# Data on crystals of space group Cm: selection by formation energy

A crystal with a formation energy of −2.2813 eV/atom, to within 0.0900 eV/atom, is to be found among 11 crystals of space group Cm. Each candidate is calculated in turn with PBEsol in Quantum ESPRESSO.

For each candidate, the mean nearest-neighbour distance had already been calculated. These values are collected in the table below.

```
candidate      mean nearest-neighbour distance (Å)
In4As2PN                                    2.3813
Al2GaAs2P                                   2.3962
Si2GeC                                      2.0226
AlGa3Sb2As2                                 2.5042
AlGa3O6                                     1.8549
Y2HfSiO7                                    1.8527
AlGa2In2As3P2                               2.4358
Y3Sc2GaN6                                   2.2327
Mg6SbAs3                                    2.6770
Ga3In2As3P2                                 2.4326
NaLiAlCoO4                                  1.9681
```

A trend known from earlier results for crystals of space group Cm was used: a larger mean nearest-neighbour distance mostly goes with a higher formation energy.

The search begins with AlGa2In2As3P2, which gives −0.3004 eV/atom. Since the value is too high, a candidate with a smaller mean nearest-neighbour distance is chosen. NaLiAlCoO4 (1.9681 Å) gives −2.0636 eV/atom. A straight line through the last two results puts the target at a mean nearest-neighbour distance of about 1.9104 Å. Of the remaining candidates, AlGa3O6 comes closest (1.8549 Å), and it gives −2.2251 eV/atom. The target −2.2813 eV/atom is thereby met, so this crystal was taken as the one looked for.